We look among 8 crystals that contain sulfur for one with a Debye temperature of 196.9 K, within 6.0 K. The Debye temperature is calculated with PET-OMAD-S in UPET, one candidate after another. The known values of the mean atomic mass for all candidates are collected in the table below.

| candidate | structure | mean atomic mass (u) |
|---|---|---|
| In2Ag2Te3S | C2 | 108 |
| ScBiS2 | C2/c | 80 |
| Ca2CdSnS4 | P4/mmm | 55 |
| GaCuS2 | I-42d | 49 |
| NaYS2 | R-3m | 44 |
| SiPb3S8 | R-3m | 76 |
| Na4SeS | P4/mmm | 34 |
| BaS3 | P-42_1m | 58 |

The search is guided by a trend seen in earlier results for crystals that contain sulfur, namely that those with a higher mean atomic mass mostly have a lower Debye temperature.

We begin with BaS3, whose Debye temperature comes out at 277.7 K. This is too high, so the next candidate should have a higher mean atomic mass. We take ScBiS2, with a mean atomic mass of 80 u, and obtain 221.2 K. Since the value is too high, we choose In2Ag2Te3S, which has a higher mean atomic mass of 108 u. The calculation yields 165.1 K. The outcome of this search is negative. Judging from the values already obtained and from the rule that guided the choice of candidates, the crystal sought would have a mean atomic mass somewhere between 80 u and 108 u. Among the candidates not yet tried, there is none in this range. The closest value we obtained was 221.2 K, for ScBiS2.